### Identification of a crystal with a given electron affinity among sheets that contain sulfur

The question is which of 13 sheets that contain sulfur has an electron affinity of 5.02 eV, within 0.07 eV. The electron affinity is calculated for one candidate at a time with HSEsol in VASP. Structural relaxation preceded the calculations and was carried out with PBE+D3(BJ). Values of the band gap are available for every candidate from prior calculations. They are given in the table.

| candidate | form | band gap (eV) |
|---|---|---|
| Al2SeS | parallel, Se over Al | 2.39 |
| WS2 | parallel, S over S | 2.25 |
| In2S3 | parallel, S over S | 1.74 |
| WSeS | 4 layers | 1.32 |
| InS | 2 layers | 2.21 |
| ZrSnS4 | 2 layers | 0.92 |
| ScInS3 | single layer | 1.46 |
| SnS2 | single layer | 2.34 |
| MoS2 | parallel, S over S | 2.17 |
| PtS2 | 5 layers | 0.75 |
| ScBiS3 | single layer | 2.78 |
| GaInS2 | 2 layers | 2.41 |
| Sb2S3 | 2 layers | 0.80 |

Within sheets that contain sulfur, those with a larger band gap have in earlier results mostly shown a smaller electron affinity. The next candidate is chosen with this in mind.

1. For WSeS, the first candidate, the calculation gives 4.31 eV.
2. The result falls short of the target. The next candidate is therefore PtS2, whose band gap is smaller at 0.75 eV. Its result is 4.98 eV.

The crystal sought has thereby been found, after two runs in total.